Goal: find the pressure that gives Ni6Ge2P (P-62m) a density of 8.67 g/cm³, to within 0.01 g/cm³. Each run is a PBEsol calculation in VASP 6.6.1. Calculations exist for 0, 2, 4 and 6 GPa and for no other settings.

At 0 GPa, the first run gives 8.58 g/cm³. The value so far is too low. Since pressure raises the density, the next setting is 2 GPa. It gives 8.67 g/cm³. This is within the tolerance, so the search ends.